The target is a band gap of 1.10 eV for SnSeS (P3m1), within 0.03 eV. To find the number of layers that gives it, runs with r2SCAN+D3(BJ) in VASP were made. With PBE+D3(BJ), the crystal structures had been relaxed prior to the calculations reported here. Runs are restricted to 1, 2, 3 and 5 layers, and no intermediate settings can be computed.

A first run at 1 layer results in 1.22 eV. Because the opening run already used the outermost setting and came out too high, the search could move in one direction only. The next run used 3 layers, with the result 0.93 eV. The results at 1 layer and 3 layers lie on either side of the target. The run at 2 layers in between yields 1.10 eV. The target of 1.10 eV is met within the tolerance, and no further runs are needed.